The question addressed was which of 10 point defects in crystals that contain arsenic would have a change in volume per atom of -1.8 % with a tolerance of 0.1 %. Calculations with PBEsol in VASP were performed on one candidate at a time. Values of the distance to the site's neighbours for each candidate were available from earlier calculations and are listed in the following table.

<table>
<tr><th>candidate</th><th>crystal structure</th><th>defect</th><th>mean distance to neighbours (Å)</th></tr>
<tr><td>In4AsP3</td><td>P-43m</td><td>Sn-doped, cell of 32 atoms</td><td>2.714</td></tr>
<tr><td>Al3GaIn3As7</td><td>R3m</td><td>S-doped, cell of 42 atoms</td><td>2.509</td></tr>
<tr><td>Al2In3As5</td><td>Cm</td><td>P-doped, cell of 30 atoms</td><td>2.507</td></tr>
<tr><td>In3AsP2</td><td>P3m1</td><td>8.33% Zn</td><td>2.412</td></tr>
<tr><td>GaAlAs2</td><td>P3m1</td><td>Sn-doped, −0.8% biaxial strain in the (0001) plane, cell of 36 atoms</td><td>2.609</td></tr>
<tr><td>AlGa2SbAs2</td><td>Pmn2_1</td><td>Ge-doped, cell of 24 atoms</td><td>2.469</td></tr>
<tr><td>GaInAsP</td><td>Cm</td><td>Si-doped, cell of 24 atoms</td><td>2.490</td></tr>
<tr><td>BaNi2As2</td><td>I4/mmm</td><td>25% P</td><td>2.204</td></tr>
<tr><td>WMoAs2P2</td><td>Cm</td><td>12.5% Te</td><td>2.639</td></tr>
<tr><td>In2AsP</td><td>R-3m</td><td>14.3% Si</td><td>2.819</td></tr>
</table>

Earlier work on point defects in crystals that contain arsenic had shown a general tendency for a larger distance to the site's neighbours to accompany a larger change in volume per atom, and the search followed this tendency.

The first calculation, for WMoAs2P2 with 12.5% Te, yielded 2.1 %. As the value exceeded the target, the next candidate was BaNi2As2 with 25% P, whose distance to the site's neighbours was smaller at 2.204 Å. The result was -1.8 %. This crystal satisfied the requirement of -1.8 %, and the search closed after two runs.